Locating a prescribed formation energy among crystals that contain hafnium

Question: which of the 13 crystals that contain hafnium has a formation energy of −2.97 eV/atom, within 0.09 eV/atom? The formation energy is calculated with PBEsol in the unnamed code, one candidate at a time.

The table gives the known mean atomic mass of each candidate.

\begin{tabular}{lr}
\hline
candidate & mean atomic mass (u) \\
\hline
HfTi3O8 (R-3m) & 37.5 \\
ZrHfNb2N4 (Cmmm) & 63.9 \\
Hf2TiMoN4 (I4/mmm) & 69.6 \\
HfGeO4 (C2/m) & 52.5 \\
K4HfCS6 (Imm2) & 44.9 \\
Zr3HfCN3 (Amm2) & 63.3 \\
ZrHf3Se8 (P2/m) & 104.9 \\
Li2HfWO6 (P4/m) & 47.2 \\
Hf3Ge5Sn2 (R3m) & 113.6 \\
HfAu3 (R-3m) & 192.3 \\
ZrHf2TaN4 (P3m1) & 85.6 \\
HfWO5 (Pmn2\_1) & 63.2 \\
HfAlPd6 (P4/mmm) & 105.5 \\
\hline
\end{tabular}

Trend for crystals that contain hafnium from earlier results: higher mean atomic mass, mostly higher formation energy. The candidates are chosen accordingly.

1. Starting with Zr3HfCN3, the formation energy comes out as −1.71 eV/atom.
2. Since the last result is too high, the next candidate has a lower mean atomic mass: HfTi3O8, at 37.5 u, giving −3.02 eV/atom.

This meets the target of −2.97 eV/atom, so the search ends with this crystal.